Among 10 crystals that contain aluminium, a crystal is sought whose minimum direct gap equals 1.5 eV to within 0.1 eV. Candidates are calculated one after the other with WC in SIESTA 5.4.2. The following table lists the mean nearest-neighbour distance of the candidates, taken from earlier calculations.

```
candidate           mean nearest-neighbour distance (Å)
InAlSb2 (P-4m2)                                    2.73
ScAlGaInN4 (P2/m)                                  2.15
AlGa2As2P (P3m1)                                   2.42
Y2AlInN4 (P3m1)                                    2.10
AlGa2InO6 (R3)                                     1.94
AlN (rock salt)                                    2.03
LaScAl2O6 (P3m1)                                   2.09
Al2AgAsSe2 (I-4m2)                                 2.48
Al2GaInSbAsP2 (Pm)                                 2.46
Zn2Al3InO8 (R-3m)                                  1.95
```

Earlier results for crystals that contain aluminium show that those with a larger mean nearest-neighbour distance mostly have a smaller minimum direct gap. This guides the choice of candidates.

The first crystal calculated is Y2AlInN4, with the result 1.2 eV.

This is too low, so a crystal with a smaller mean nearest-neighbour distance is taken next: AlN, whose mean nearest-neighbour distance is 2.03 Å. It gives 5.6 eV.

A straight line through the last two results puts the target at a mean nearest-neighbour distance of about 2.10 Å. Of the remaining candidates, LaScAl2O6 comes nearest (2.09 Å), and it gives 3.0 eV.

After three runs, no crystal satisfying the criterion has been found. The results obtained and the rule that directed the search indicate a mean nearest-neighbour distance in the range from 2.09 Å to 2.10 Å for the wanted crystal. No candidate that has not yet been tried lies in this range. The nearest value recorded is 1.2 eV, for Y2AlInN4.